This search addresses the biaxial strain in the (001) plane at which LaInO3 (Pnma) attains a volume per atom of 14.45 Å³ (tolerance 0.03 Å³), using VASP at the r2SCAN level. No settings other than -1.2, 0, +1.2 and +2.4 % were available for the calculations.

The search is started at -1.2 %, where 13.94 Å³ is obtained. The value obtained so far was too low. Since stretching a crystal usually gives it more volume, the search was moved to +1.2 %, where 14.28 Å³ was obtained. From a straight line through the two most recent results, the target is expected at about +2.4 %. At +2.4 %, the nearest available setting, 14.44 Å³ is obtained. With this value, the target of 14.45 Å³ is reached within the tolerance after three runs, and the search was stopped.

The runs are summarized below in chronological order.

```
strain (%)  volume per atom (Å³)
-1.2                       13.94
1.2                        14.28
2.4                        14.44
```